Target: a minimum direct gap of 0.528 eV, with a tolerance of 0.100 eV. Candidates: 13 crystals of space group Cm. Each is calculated in turn with PBEsol in ABINIT 10.8.3. The geometries were taken from an earlier relaxation with PBE.

The table below gives the known mean atomic mass of every candidate.

\begin{tabular}{lr}
\hline
candidate & mean atomic mass (u) \\
\hline
AlGaO3 & 28.9 \\
SiGe & 50.4 \\
In2SiGeO7 & 40.2 \\
NaZrTiBiO6 & 46.7 \\
Li4SiGeS6 & 26.7 \\
MgZn3O4 & 35.6 \\
ScInN2 & 46.9 \\
Li4SiGeTe6 & 74.5 \\
Si4GeC5 & 24.5 \\
HfIn2GeO7 & 53.9 \\
Hg2Pb2Te3Se & 159.7 \\
Al3GaO6 & 24.7 \\
AlGaInP3 & 50.7 \\
\hline
\end{tabular}

For crystals of space group Cm, earlier results show that the minimum direct gap is mostly smaller where the mean atomic mass is higher. We let this guide the search.

The calculation for Al3GaO6, our first candidate, gives a minimum direct gap of 3.789 eV. The value is above the target. A higher mean atomic mass is therefore sought, and Hg2Pb2Te3Se (159.7 u) is calculated next, giving 0.561 eV. This is the crystal we were looking for, so the search ends here.